**Finding the biaxial strain in the (010) plane that gives Cd8Ni3Ir3 (C2/m) the wanted volume per atom**

For Cd8Ni3Ir3 (C2/m), I'm looking for the biaxial strain in the (010) plane that gives a volume per atom of 18.12 Å³ ± 0.02 Å³, using PBE in VASP. The settings we could run are 0, +0.8, +1.6 and +2.4 %. Nothing in between was computed.

Starting point +2.4 %, result 18.17 Å³. Stretching a crystal usually gives it more volume. Given that the value is too high, +0.8 % is the sensible next setting, and it gives 17.93 Å³.

The target lies between the results at +0.8 % and +2.4 %, so next is +1.6 %, between them. It gives 18.05 Å³. The target of 18.12 Å³ lies between the results for +1.6 % and +2.4 %, which are neighbouring settings, but neither result is within the tolerance. The closest is +2.4 %, with 18.17 Å³. A straight line between the two results reaches the target at about +2.07 %.